### Finding the strain along [010] under uniaxial stress that gives NiRuSi2 (P2_1) a chosen uniaxial stress

At what strain along [010] under uniaxial stress does NiRuSi2 (P2_1) reach a uniaxial stress of 4.1 GPa, to within 0.5 GPa? Calculations with r2SCAN in VASP 6.6.1 answer this. The set of possible runs is fixed: -2, -1, +1 and +2 %.

Starting at -2 %, the result is -5.0 GPa. As more stretching needs more tensile stress, and the result so far is too low, +1 % is tried next. It yields 2.1 GPa.

A linear estimate from the last two runs gives about +1.8 %. The nearest setting we can use is +2 %, and it yields 4.0 GPa. That is within the tolerance, and the search is complete.